Using MACE 0.3.16 and MACE-MPA-0+D3(BJ), we search for the strain along [010] under uniaxial stress at which AlGaO3 (C2/m) reaches a volume per atom of 10.27 Å³ within 0.01 Å³. Calculations are available only at the following settings: -3, -1.5, 0, +1.5 and +3 %.

The first run, at 0 %, gives 10.21 Å³. Physics tells us that stretching a crystal usually gives it more volume. With the current value too low, the search moves to +1.5 %, which gives 10.27 Å³. Here the result meets the target within the tolerance, and the search is complete after two runs.